## Finding the biaxial strain in the (001) plane that gives CsCl (rock salt) a chosen density

Problem: find the biaxial strain in the (001) plane for which the calculated density of CsCl (rock salt) lies within 0.010 g/cm³ of 3.538 g/cm³. Method: PET-OMAD-S, in UPET. Only the following settings are available for runs: -2, -1, 0, +1 and +2 %.

The run at 0 % comes first and gives 3.420 g/cm³. Because stretching a crystal usually lowers its density, a result that is too low points toward -2 %. Running at -2 %, we obtain 3.535 g/cm³. Since this is within the tolerance, the search is finished after two runs.